## Matching a set minimum direct gap among crystals that contain oxygen

This search goes through 14 crystals that contain oxygen, one at a time, until one shows a minimum direct gap of 1.35 eV within 0.10 eV. Method: LDA in SIESTA. Each candidate and its formation energy, computed earlier:

| candidate | formation energy (eV/atom) |
|---|---|
| HfAl2PbO6 (P4/mmm) | -3.00 |
| BaHfAl2O6 (P4/mmm) | -3.42 |
| ZrGeO4 (P-4m2) | -2.69 |
| CdSnO3 (R32) | -1.79 |
| ZrO2 (C2/m) | -3.81 |
| ZrHfGe2O8 (I-4) | -2.97 |
| NaYO2 (P6_3/mmc) | -3.00 |
| ZrHfO4 (P-4m2) | -3.96 |
| Nb2SbAsO8 (P1) | -2.36 |
| KTaO2 (P6_3/mmc) | -2.61 |
| HfGeO4 (Cmmm) | -2.90 |
| ZrTi2Pb3O9 (Cmmm) | -2.75 |
| ScCrO3 (R3c) | -3.23 |
| BaSc2B2O7 (R32) | -3.37 |

The choice follows earlier results for crystals that contain oxygen: those with a higher formation energy mostly have a smaller minimum direct gap.

A first calculation for KTaO2 gives 1.19 eV. Since the value is too low, ZrGeO4 is tried next for its lower formation energy of -2.69 eV/atom. It gives 0.91 eV. The result for ZrGeO4 moved away from the target, against the rule of thumb, so the formation energy is not all that counts. The search goes on. Since the value is too low, HfGeO4 is tried next for its lower formation energy of -2.90 eV/atom. It gives 1.41 eV. Close enough to 1.35 eV, so this crystal is the one looked for.